### Finding the biaxial strain in its plane that gives ZnCl2 (single layer) its wanted mean nearest-neighbour distance

At which biaxial strain in its plane does the mean nearest-neighbour distance of ZnCl2 (single layer) reach 2.4750 Å, within 0.0020 Å? Calculations with revPBE+D3(BJ) in GPAW answer this. Only the settings -2, -1, 0, +1 and +2 % are available for a run, and the search stays within them.

Starting at +1 %, we find 2.4845 Å. At this point the value is too high. The next run uses 0 %, because stretching a crystal usually moves its atoms apart, and it gives 2.4750 Å. With this value inside the tolerance, no further run is needed.